Setting the lattice parameter a of Al3CoNiCu (Cmcm) by pressure

Target: a lattice parameter a of 4.0633 Å for Al3CoNiCu (Cmcm), to within 0.0030 Å, by varying the pressure. Calculations were done with r2SCAN in the unnamed plane-wave code. The settings open to us are limited to 0, 3, 6 and 9 GPa.

Starting at 0 GPa, we obtain 4.1342 Å. The value so far is too high. Since pressure usually shortens the lattice parameters, the next run uses 6 GPa, which gives 4.0860 Å. From the last two runs, a linear estimate gives roughly 8.8 GPa. The run at 9 GPa, the closest available, yields 4.0643 Å. This is close enough to 4.0633 Å, and the search ends after three runs.